Tuning the density of Bi2Te3 (R-3m) by biaxial strain in the (0001) plane

At which biaxial strain in the (0001) plane does Bi2Te3 (R-3m) have a density of 7.66 g/cm³, to within 0.01 g/cm³? We address this with PBE+D3(BJ) calculations in CP2K. Calculations could be carried out at -1.2, 0, +1.2 and +2.4 % and at no other settings.

Run one is at -1.2 %, with a result of 7.90 g/cm³. The result so far is too high. It is known that stretching a crystal usually lowers its density. The next run therefore uses 0 %. It gives 7.81 g/cm³.

The last two runs suggest, on a straight line, a setting of about +2.0 %. The closest available choice is +2.4 %, which gives 7.65 g/cm³. This is close enough to the target value of 7.66 g/cm³. The search therefore ends.